**Maximum zone-centre phonon frequency without LO shift across a set of crystals of space group Pnnm**

The aim is to find, among 13 crystals of space group Pnnm, one with a maximum zone-centre phonon frequency without LO shift of 497.68 cm⁻¹ within 10.00 cm⁻¹. Candidates are calculated one after the other with r2SCAN in the unnamed plane-wave code. The following table lists the mean atomic mass of each candidate, which is already available.

| candidate | mean atomic mass (u) |
|---|---|
| GaS | 50.9 |
| Mg2C3 | 16.9 |
| AlSe | 53.0 |
| MgCl2 | 31.7 |
| InSe | 96.9 |
| CaCl2 | 37.0 |
| FeP2 | 39.3 |
| AlS | 29.5 |
| CaI2 | 98.0 |
| RuAs2 | 83.6 |
| FeSb2 | 99.8 |
| GaSe | 74.3 |
| FeAs2 | 68.6 |

Among crystals of space group Pnnm, a higher mean atomic mass has mostly gone with a lower maximum zone-centre phonon frequency without LO shift in earlier results, and the search uses this as a guide. For the first candidate, Mg2C3, the maximum zone-centre phonon frequency without LO shift comes out as 1753.25 cm⁻¹. Above the target, the search moves to a higher mean atomic mass and takes CaI2 (98.0 u). This gives 190.65 cm⁻¹. A straight line through the last two results puts the target at a mean atomic mass of about 82.1 u. Of the remaining candidates, RuAs2 comes nearest (83.6 u) and gives 302.55 cm⁻¹. A linear estimate from the last two results places the target near a mean atomic mass of 58.5 u. The closest remaining candidate is AlSe, at 53.0 u, with 440.01 cm⁻¹. Joining the last two results by a straight line gives about 40.2 u as the mean atomic mass for the target. FeP2, with 39.3 u, is nearest among those left and gives 497.46 cm⁻¹. This crystal satisfies the tolerance and is the one looked for, and the search concludes after five runs.